## The minimum direct gap of crystals that contain aluminium and the search for a target value

Among 10 crystals that contain aluminium, we look for one whose minimum direct gap comes to 3.5 eV, with a tolerance of 0.1 eV. We compute the minimum direct gap candidate by candidate, using LDA in SIESTA 5.4.2. The following table shows the mean nearest-neighbour distance of the candidates, which earlier calculations provide.

```
candidate,structure,mean nearest-neighbour distance (Å)
LiAlCo4Se8,F-43m,2.36
AlGa3P4,Cm,2.35
Al3AsP2,I-4m2,2.38
Ba2TaAlO6,Fm-3m,2.12
YAl2GaN4,C2/m,2.04
YAl2InN4,C2/m,2.11
AlInO3,R3,1.94
ScAl2GaN4,Cm,1.91
YAl2InN4,P2/m,2.13
Al2GaInP4,Amm2,2.37
```

To choose the next candidate, I rely on earlier results for crystals that contain aluminium: those with a larger mean nearest-neighbour distance mostly have a smaller minimum direct gap.

We start with Al2GaInP4, whose minimum direct gap comes out at 1.3 eV. With the result below the target, we turn to a smaller mean nearest-neighbour distance. The candidate AlInO3 has a mean nearest-neighbour distance of 1.94 Å and gives 2.6 eV. Since the last value is too low, the next candidate is ScAl2GaN4, with a smaller mean nearest-neighbour distance of 1.91 Å. We obtain 3.5 eV. That is close enough to 3.5 eV, and the search ends with this crystal.